**Tuning the lattice parameter c of GaInAs2 (P-4m2) by share of As replaced by P**

Goal: a lattice parameter c of 5.818 Å (within 0.010 Å) for GaInAs2 (P-4m2), reached by changing the share of As replaced by P. Calculations were done with PET-OMat-S in UPET 0.3.1. Only the settings 0, 25, 50, 75 and 100 % were available for the runs.

At 100 %, the first calculation gave 5.767 Å. After the first run at the end of the range gave too low a value, the only settings left were on one side of it. We ran 75 % next. The result was 5.820 Å. With that, the target was met and the search was closed.